I searched for the biaxial strain in the (001) plane at which the density of MoB (Cmcm) comes to 8.423 g/cm³, with a tolerance of 0.020 g/cm³, running r2SCAN in the unnamed code. My runs are limited to -1.6, -0.8, 0, +0.8 and +1.6 %, with nothing in between.

At 0 % the first calculation gives 8.606 g/cm³. At this point the value is too high. Since stretching a crystal usually lowers its density, I moved to +0.8 %, which gave 8.517 g/cm³.

Fitting a straight line to the last two points puts the target near +1.64 %, so I ran the closest available setting, +1.6 %, and got 8.428 g/cm³. That is within the tolerance, so I stopped there.